A search over crystals that contain zinc for a target minimum direct gap

Take 14 crystals that contain zinc. We look for a minimum direct gap of 1.555 eV, with a tolerance of 0.090 eV. We calculate one crystal after another with PBEsol in VASP 6.6.1.

First, the known values. Earlier calculations give each candidate's volume per atom, as listed here.

| candidate | volume per atom (Å³) |
|---|---|
| Mg2ZnCdO4 (P4/mmm) | 10.66 |
| MgZn2Se2S (Imm2) | 22.46 |
| Zn3SeS2 (Cm) | 20.27 |
| MgZnSn2O6 (Cm) | 12.12 |
| ZnCdMo2O8 (P2) | 11.67 |
| TiZnCu2Se2S2 (Fmm2) | 19.84 |
| ZnSiO3 (R-3c) | 10.60 |
| Nb2ZnCdSe7 (C2) | 26.53 |
| Zn3HgSe4 (P-4m2) | 23.93 |
| ZnCdW2O8 (P2) | 11.79 |
| Zn2PI (P3m1) | 25.13 |
| Zn3Se2 (P4mm) | 26.88 |
| MgZn2HgS4 (P3m1) | 21.52 |
| Zn3SO2 (Cmc2_1) | 13.92 |

Earlier results for crystals that contain zinc show a trend. Those with a larger volume per atom mostly have a smaller minimum direct gap. We use this to guide the choice. We calculate ZnSiO3 first and get 2.655 eV. That is too high. So we want a crystal whose volume per atom is larger. We take TiZnCu2Se2S2, with a volume per atom of 19.84 Å³. It gives 0.605 eV. A linear estimate from the last two points says the volume per atom should be about 15.56 Å³. The closest remaining candidate is Zn3SO2, with 13.92 Å³. Its result is 1.256 eV. The last two results define a straight line. That line reaches the target near a volume per atom of 11.20 Å³. So we take ZnCdMo2O8, at 11.67 Å³, and get 2.276 eV. Draw a straight line through the last two results. It puts the target at a volume per atom of about 13.26 Å³. Of the crystals left, MgZnSn2O6 comes nearest, at 12.12 Å³. It gives 1.626 eV. That result falls inside the tolerance. The search ends here with this crystal, after five runs.